To find a crystal among 14 crystals that contain niobium whose elastic constant C11 is 147.7 GPa, within 10.0 GPa, we run PET-OMAD-S calculations in UPET 0.3.1 for one candidate at a time. For each candidate the formation energy is already known from earlier calculations. These values are collected below.

```
candidate	formation energy (eV/atom)
TaNb4CN4 (P3m1)	-1.160
Zr2HfNbN4 (P-6m2)	-1.782
Hf2NbMoN4 (P-6m2)	-1.346
NbAuN2 (R-3m)	-0.453
Nb8In (I4/mmm)	0.029
NbGe2 (I4/mmm)	-0.364
ScNbB4 (P6/mmm)	-0.918
NbAl12 (Im-3)	-0.087
TiNb2Ru3 (P4/mmm)	-0.369
Zr3Ta2Nb2N7 (R3m)	-1.499
NbSi2SnC2 (P3m1)	0.366
Ta5NbN6 (P-6)	-1.322
NbSiGeC (P3m1)	0.143
TaNbRh6 (P4/mmm)	-0.588
```

The choice is guided by a trend seen in earlier results for crystals that contain niobium: a higher formation energy mostly comes with a lower elastic constant C11.

The first candidate is ScNbB4, and its elastic constant C11 comes out as 531.2 GPa.

The value lies above the target, so the next candidate should have a higher formation energy. We choose NbSi2SnC2 (0.366 eV/atom) and obtain 154.6 GPa.

This is the crystal we wanted, and the search ended after two runs.